## Screening crystals that contain sulfur for a given bulk modulus

The question was which of these 11 crystals that contain sulfur reaches a bulk modulus of 226.52 GPa, give or take 5.00 GPa. I worked through them one by one with MACE-MPA-0 in MACE.

The table below lists the mean nearest-neighbour distance of each candidate, which I took from earlier calculations.

```
candidate          mean nearest-neighbour distance (Å)
TaCrS2O2 (Cmmm)                                 2.1570
Sn4Te2SeS5 (Cm)                                 2.6759
MgHgS2 (R3m)                                    2.5023
YTiSO6 (P312)                                   1.8254
MnCu2PbS4 (I-42m)                               2.3232
TaSO (Cmmm)                                     2.1942
Hf2SeS3 (Imm2)                                  2.5714
PdPtS2 (Pmm2)                                   2.3393
Ni3SO6 (R3)                                     1.8047
Na2GeS3 (Cmc2_1)                                2.4142
Y2GaInS6 (P-6m2)                                2.5394
```

Among crystals that contain sulfur, a larger mean nearest-neighbour distance has mostly gone with a lower bulk modulus in earlier results. I let that steer which candidate to try. First up was MgHgS2, at 52.90 GPa. Too low. Next I took Ni3SO6, whose mean nearest-neighbour distance is smaller (1.8047 Å), and got 224.76 GPa. That makes this the crystal I was after, matching 226.52 GPa closely enough.